The question is which of 12 crystals of the WC type has a maximum zone-centre phonon frequency without LO shift of 360.64 cm⁻¹, within 10.00 cm⁻¹. The maximum zone-centre phonon frequency without LO shift is calculated with PBE in CP2K 2026.2, one candidate at a time.

For each candidate, the volume per atom was calculated earlier. The table below collects these values.

| candidate | volume per atom (Å³) |
|---|---|
| ZrAl | 20.2 |
| YTe | 29.6 |
| RuW | 15.0 |
| ZnIn | 22.5 |
| NbP | 16.2 |
| VN | 8.6 |
| AlRh | 14.3 |
| NbAl | 17.5 |
| AlCo | 12.3 |
| NbN | 10.9 |
| AlNi | 12.6 |
| AlAg | 16.9 |

Earlier results for crystals of the WC type show a trend. Those with a larger volume per atom mostly have a lower maximum zone-centre phonon frequency without LO shift. This guides the choice of candidates.

Run 1: NbN. Result: 514.15 cm⁻¹.

The value lies above the target. So the next candidate should have a larger volume per atom. NbAl is chosen, at 17.5 Å³. Its result is 327.28 cm⁻¹.

Linear estimate: volume per atom of about 16.3 Å³. Nearest remaining candidate: NbP, at 16.2 Å³. Result: 357.07 cm⁻¹.

This crystal matches the target of 360.64 cm⁻¹. The search is complete after three runs.